Calculations with r2SCAN in VASP, performed for one candidate at a time, were used to find which of 8 crystals of space group P4/mmm that contain indium has an elastic constant C33 of 152.26 GPa, within 8.00 GPa.

Below, the candidates are listed together with their volume per atom, taken from earlier calculations.

| candidate | volume per atom (Å³) |
|---|---|
| Sc5InN6 | 11.689 |
| TiIn | 18.970 |
| InAgO | 17.411 |
| Sc3InN4 | 11.796 |
| LaIn2Sn | 27.273 |
| ScInN2 | 12.121 |
| Sr2InSbO6 | 13.735 |
| Ba2InSbO6 | 14.476 |

For crystals of space group P4/mmm that contain indium, earlier results indicate that the elastic constant C33 is mostly lower where the volume per atom is larger. This served as a guide in the search.

With InAgO as the first candidate, the elastic constant C33 is 214.88 GPa.

Next, TiIn was chosen for its larger volume per atom of 18.970 Å³, since the previous value was too high. It yields 155.24 GPa.

This crystal is therefore the one sought, and the search ended after two runs.